### Search among crystals of space group P-43m for a crystal with a prescribed Young's modulus

Among 12 crystals of space group P-43m, one with a Young's modulus of 79.6 GPa, within 2.0 GPa, was sought. The Young's modulus was calculated for one candidate at a time with LAMMPS at the Stillinger-Weber level. The candidates are listed below together with their mean nearest-neighbour distance, taken from earlier calculations.

```
candidate  mean nearest-neighbour distance (Å)
CdHg3Te4                                2.7985
Hg4SeS3                                 2.5519
ZnHg3Se4                                2.5379
Cd4TeS3                                 2.5785
Zn4Te3Se                                2.5430
Hg4Se3S                                 2.5812
Hg4TeS3                                 2.5789
CdHg3S4                                 2.5314
Zn3CdSe4                                2.4806
Zn4SeS3                                 2.3736
Hg4Te3S                                 2.6520
Zn3CdTe4                                2.6672
```

The selection is guided by earlier results for crystals of space group P-43m, in which a larger mean nearest-neighbour distance mostly went with a lower Young's modulus.

Hg4Te3S was calculated first, yielding a Young's modulus of 42.9 GPa.

A result below the target was obtained, so Zn4SeS3 was selected, having a smaller mean nearest-neighbour distance of 2.3736 Å. The calculation gave 84.0 GPa.

The value exceeds the target. Accordingly, Zn3CdSe4, whose mean nearest-neighbour distance is larger at 2.4806 Å, was calculated next and yielded 79.7 GPa.

Zn3CdSe4 gives 79.7 GPa and thereby meets the target. The search was ended after three runs.